Calculations with PET-OMat-S in UPET are carried out on 10 crystals that contain gold, one at a time, to find one with a Debye temperature of 234 K, within 5 K. Earlier calculations provide the volume per atom for every candidate, as summarised in the following table.

| candidate | structure | volume per atom (Å³) |
|---|---|---|
| Co2AuPdGe4 | Pm | 15.459 |
| In4NiAuSn4 | C2 | 24.398 |
| In4CuAuSn4 | C2 | 25.076 |
| Sr2Au3PdGe4 | I2_12_12_1 | 21.713 |
| Cu2AuAsS4 | P-42m | 20.047 |
| Fe2Co3Au3 | P4mm | 13.964 |
| Co2CuAuSn2 | P-3m1 | 15.442 |
| Ni2CuAuSn2 | P-3m1 | 15.665 |
| MgAu2SiS4 | Pmn2_1 | 23.443 |
| CoAu3Sn4 | P2/m | 21.791 |

Previous calculations on crystals that contain gold show a tendency for the Debye temperature to be lower when the volume per atom is larger. This tendency informs the choice of the next candidate. Co2AuPdGe4 is taken as the first candidate. The calculated Debye temperature is 283 K. The target has been exceeded, which calls for a larger volume per atom. The next candidate is Cu2AuAsS4, with 20.047 Å³, and the result is 233 K. This is the crystal that was sought, and the search concludes here.